For MgS (rock salt), the pressure was sought at which the mean nearest-neighbour distance equalled 2.542 Å to within 0.006 Å. All runs used PET-OMAD-S in UPET. No runs could be made outside the settings 0, 5, 10 and 15 GPa.

Run one was done at 0 GPa and gave 2.589 Å. Because pressure usually brings the atoms closer together, and because the value so far was too high, the search continued with 5 GPa. This run gave 2.541 Å.

This satisfied the target value, 2.542 Å, within the tolerance. The search was stopped after two runs. For reference, interpolating between the runs gave about 4.90 GPa for exactly 2.542 Å.